The task was to identify which of 8 films with (010) faces that contain oxygen has an electron affinity of 4.288 eV within 0.080 eV. The electron affinity was computed successively for individual candidates with PBE in GPAW 26.7.0. As a starting point, the table below lists the band gap of each candidate as obtained in earlier calculations.

| candidate | crystal structure | film | band gap (eV) |
|---|---|---|---|
| HfSnO4(010) | P2_1/m | 7.0 Å | 2.8 |
| MgTi2O5(010) | Cmcm | 9.8 Å | 2.5 |
| Ti2N2O(010) | Cc | 10.3 Å | 1.7 |
| Zn2CdO3(010) | Imm2 | 15.3 Å | 0.6 |
| Si3GeO8(010) | Cmmm | 9.1 Å | 2.2 |
| HfTiO4(010) | Pc | 5.0 Å | 3.4 |
| YTaO4(010) | P2/c | 16.6 Å | 4.1 |
| SiO2(010) | Cc | 4.4 Å | 5.4 |

Among films with (010) faces that contain oxygen, a larger band gap has mostly been found together with a smaller electron affinity in earlier results, and the selection of candidates was guided accordingly.

We began with Ti2N2O(010), for which the electron affinity is 4.625 eV. Since the result is too high, Si3GeO8(010), whose band gap is larger at 2.2 eV, was calculated next, giving 5.384 eV. Contrary to the rule of thumb, the result for Si3GeO8(010) moved away from the target, indicating that the band gap is not the only factor. To lower the result, we selected a crystal with a larger band gap: YTaO4(010), at 4.1 eV. Its calculation yields 3.479 eV. Linear estimation from the two most recent results points to a band gap of about 3.3 eV. Among the remaining crystals, HfTiO4(010), with 3.4 eV, is closest and gave 4.325 eV. The result lies within the tolerance, and this crystal is therefore the one sought.